We want to find the biaxial strain in the (001) plane that brings the volume per atom of GeO2 (rutile) to 9.50 Å³, within 0.02 Å³. The volume per atom is calculated with rigid-ion Morse, using LAMMPS. Calculations can be run only at the following settings: 0, +0.8, +1.6 and +2.4 %.

The first run, at 0 %, gives 9.40 Å³. The value so far is too low. Since stretching a crystal usually gives it more volume, the next run moves to +0.8 %, which gives 9.51 Å³. That is within the accepted range of the target, so the search finishes here. An interpolation between the runs gives about +0.727 % as the setting for exactly 9.50 Å³.